Calculations with PET-OMat-S in UPET were run on 16 crystals that contain copper, one at a time, to find one whose transverse speed of sound reached 1.954 km/s within 0.050 km/s.

Known from previous calculations, the volume per atom of the candidates was as follows.

| candidate | structure | volume per atom (Å³) |
|---|---|---|
| CuRu3 | Pmm2 | 13.4 |
| CdCu2PbTe4 | I-42m | 31.9 |
| Ta2CoCuSn2 | P3m1 | 17.1 |
| Ni2Cu2Ir | R-3m | 12.2 |
| TiZnCu2Se2S2 | Ama2 | 20.8 |
| Cu7Ir | P4/mmm | 12.2 |
| Co2Cu | I4/mmm | 11.2 |
| Co3Cu3Sn2 | Amm2 | 13.5 |
| CoNiCu2 | Imm2 | 11.3 |
| CeCuBi | half-Heusler | 25.9 |
| Al2CuAgTe4 | I-4 | 29.7 |
| CoNiCu | C2/m | 11.1 |
| TiNi2Cu | R3m | 12.3 |
| CoCuAgPt | Pmmm | 14.2 |
| CuPd3 | Cu3Au type | 14.5 |
| TiAlCoCu | P4mm | 13.1 |

Among crystals that contain copper, a larger volume per atom had mostly gone with a lower transverse speed of sound in earlier results. The search was steered by this. The first crystal calculated was Cu7Ir, with a result of 2.188 km/s. Result too high. Moved to a larger volume per atom with CuPd3 (14.5 Å³): 2.089 km/s. From a straight line through the last two points, the target lay at a volume per atom of about 17.6 Å³. Ta2CoCuSn2, at 17.1 Å³, was the closest match left, and it gave 2.091 km/s. The run on Ta2CoCuSn2 did not follow the rule of thumb and took the result away from the target. Other factors besides the volume per atom were at work. The search went on. Since the value was too high, the next candidate needed a larger volume per atom. TiZnCu2Se2S2, at 20.8 Å³, was run and gave 1.934 km/s. The value fell within the tolerance, so the search ended with this crystal.